## Screening crystals that contain gold for a target longitudinal speed of sound

Search among 13 crystals that contain gold for a longitudinal speed of sound of 3.49 km/s, within 0.08 km/s. Method: MACE-MPA-0 in MACE, one candidate per run. Candidates, with mean atomic mass as already known:

| candidate | mean atomic mass (u) |
|---|---|
| AuPdSn2 (P-31m) | 135 |
| CoNi2AuGe4 (Pm) | 83 |
| Cu2AgAuSn2 (I4mm) | 112 |
| CdAu2Ru2Ge (P-6m2) | 130 |
| Y3Zn2Au (P4/mmm) | 99 |
| Ni3Au2Sb2 (Cm) | 116 |
| ScNiAu2O4 (P-3m1) | 70 |
| In2Au2Sn (P-3m1) | 148 |
| AuSbTe2 (R3m) | 143 |
| Ag3Au3Sn2 (P-6m2) | 144 |
| Au3Pd5Sn8 (Pm) | 130 |
| AlGaAu (P4mm) | 98 |
| ZnAu2SiSe2S2 (C2) | 89 |

Earlier results for crystals that contain gold show that those with a higher mean atomic mass mostly have a lower longitudinal speed of sound. This guides the choice of candidates. Au3Pd5Sn8 is calculated first: 3.39 km/s. That is too low. Next comes a crystal with a lower mean atomic mass: Ni3Au2Sb2, at 116 u. It gives 3.54 km/s. With a target of 3.49 km/s, this crystal meets the criterion, and no further crystals are needed.